Among 11 crystals of space group I-42m, the aim is one with a band gap of 3.0 eV, give or take 0.1 eV. The band gap is calculated with MS2 in GPAW for one candidate after another. The atoms sit where a prior relaxation with r2SCAN placed them.

For every candidate, the mean atomic mass is known in advance, as follows.

| candidate | mean atomic mass (u) |
|---|---|
| Cu2HgGeTe4 | 113.8 |
| SrZrAl2O6 | 32.9 |
| SrHfAl2O6 | 41.6 |
| Na2SrGeS4 | 41.8 |
| Ag2HgSnSe4 | 106.4 |
| ZnAg2SnS4 | 66.0 |
| Si7Ge | 33.7 |
| Cu2HgSnSe4 | 95.3 |
| SrTiAl2O6 | 28.5 |
| NaLaHf2O6 | 61.5 |
| SrAl2PbO6 | 44.5 |

Among crystals of space group I-42m, a higher mean atomic mass has mostly gone together with a smaller band gap in earlier results, and that pattern guides the search.

The search starts with SrHfAl2O6, which gives 3.5 eV.

Too high, then. Next is SrAl2PbO6, whose mean atomic mass of 44.5 u is higher, and it yields 0.2 eV.

To bring the value up, a crystal with a lower mean atomic mass is chosen: Na2SrGeS4, at 41.8 u. It gives 3.0 eV.

This crystal fits, and the search ends here.